Which biaxial strain in the (0001) plane brings the minimum direct gap of Zn2CdHgS4 (P3m1) to 1.121 eV, within 0.005 eV? Calculations with r2SCAN in VASP 6.6.1 can answer this. Please keep in mind that only -2, -1, 0, +1 and +2 % can be computed. Intermediate settings are not accessible.

At −1 %, the calculation gives 1.091 eV. This falls short of the target. To find out which direction raises it, a second run at +1 % was made, giving 1.137 eV. A straight line through the last two runs reaches the target at about +0.3 %. The nearest available setting is 0 %, which gave 1.119 eV. With the result inside the tolerance, the search stops at this point.